This section identifies which of 8 crystals of space group P4/mmm that contain nickel reaches a minimum optical phonon frequency of 213.37 cm⁻¹ to within 3.00 cm⁻¹. Each candidate is calculated in turn with PBEsol in the unnamed plane-wave code. Earlier calculations provide the volume per atom of each candidate, listed as follows.

| candidate | volume per atom (Å³) |
|---|---|
| In4NiCu | 19.709 |
| Fe5Co4Ni | 11.002 |
| FeNi | 10.762 |
| In6Ni | 22.838 |
| In2CoNi | 14.772 |
| In4NiAg | 21.144 |
| In4NiAu | 21.112 |
| NiCu2Pt | 12.080 |

Earlier results for crystals of space group P4/mmm that contain nickel link a larger volume per atom to a lower minimum optical phonon frequency in most cases, and the candidates are chosen accordingly.

In4NiAu is calculated first and gives a minimum optical phonon frequency of 76.00 cm⁻¹. The value is too low. We therefore turn to FeNi, whose volume per atom is smaller at 10.762 Å³, and obtain 213.47 cm⁻¹. The search is thus complete after two runs, with this crystal as the result.